At which thickness of a film with (11-20) faces does the electron affinity of MgZnO2 (R-3m) come to 3.431 eV, within 0.020 eV? Calculations with PW91 in SIESTA 5.4.2 are used to answer this. Runs can be performed at 4.5, 6, 7.5 and 9 Å, and at no other setting.

Starting at 6 Å, the calculation returns 3.532 eV. Being too high, and with the direction not yet known from one run, the result calls for a second run at 4.5 Å. This gives 3.781 eV. Moving in the opposite direction, the next run at 7.5 Å gives 3.503 eV, as the previous step led away from the target. The last change moved toward the target but fell short, so the next run is at 9 Å, further in the same direction. It gives 3.431 eV. The deviation from the target is within the tolerance. The search therefore ends.